Finding the pressure that gives AlH3 (R-3c) a set density

Using GPAW with LDA, we change the pressure for AlH3 (R-3c) until its density lies within 0.02 g/cm³ of 1.90 g/cm³. You can run the calculation at 0, 5, 10, 15 and 20 GPa, but at no other setting.

Starting point: 5 GPa, giving 1.78 g/cm³. So far the result is too low, and pressure raises the density. The search therefore moves to 10 GPa and obtains 1.90 g/cm³. The result is close enough to 1.90 g/cm³, and the search ends here.